At which biaxial strain in the (0001) plane does the mean nearest-neighbour distance of ZnCdHgS3 (P3m1) reach 2.4172 Å, within 0.0020 Å? We answer this with PBE+D3(BJ) calculations in GPAW. The available runs cover -2, -1, 0, +1 and +2 % and no other settings.

The search begins at 0 %, with a result of 2.4337 Å.

Because stretching a crystal usually moves its atoms apart, a result that is too high points to −1 % as the next setting. That run gives 2.4256 Å.

A straight line through the last two runs reaches the target at about −2.0 %. The nearest available setting is −2 %, which gives 2.4176 Å.

That is within the tolerance, which ends the search after three runs.

The table below lists all runs described above in the order in which they were made.

| strain (%) | mean nearest-neighbour distance (Å) |
|---|---|
| 0 | 2.4337 |
| −1 | 2.4256 |
| −2 | 2.4176 |